We want the strain along [001] under uniaxial stress at which the volume per atom of GaSb (zinc blende) comes to 30.031 Å³, give or take 0.020 Å³, and we are finding it with MACE-MPA-0 in MACE. The available settings are 0, +1, +2 and +3 %, and nothing in between can be run.

We started at +3 % and got 30.082 Å³.

So far the result is too high. Since stretching a crystal usually gives it more volume, we moved to +2 % next, and that gave 30.001 Å³.

The search ends without a match. The target of 30.031 Å³ falls between the results for +2 % and +3 %, two neighbouring settings, yet both miss the tolerance. +2 % comes closest at 30.001 Å³, and interpolating linearly puts the target at roughly +2.4 %.